The task is to find, among 10 crystals that contain arsenic, the one with a band gap of 1.00 eV within 0.07 eV. Calculations with r2SCAN+D3(BJ) in GPAW treat the candidates one by one. The geometries rest on a prior relaxation with r2SCAN, a different method from the one used for the values. The candidates and their known mean atomic masses are as follows.

```
candidate    structure  mean atomic mass (u)
K4Ag2AsP          Amm2                  59.8
GaInAsP         Pmc2_1                  72.6
AlIn3SbAs2P       Amm2                  84.3
Al4As3P           Pmm2                  45.5
Ga3AlAs4          P3m1                  67.0
Al2SbAs          P-6m2                  62.7
AlGa2SbAs2       I-4m2                  73.0
K2AgAs            Cmcm                  65.2
Ga3AsP2           P3m1                  57.7
In2AsP          P4/mmm                  83.9
```

Earlier results for crystals that contain arsenic show that those with a higher mean atomic mass mostly have a smaller band gap. This guides the choice of candidates.

The first result, for AlIn3SbAs2P, is 0.37 eV.

That is too low, so the next candidate has a lower mean atomic mass: GaInAsP, with a mean atomic mass of 72.6 u. It gives 0.98 eV.

This crystal is the one the search looks for, so the search stops here.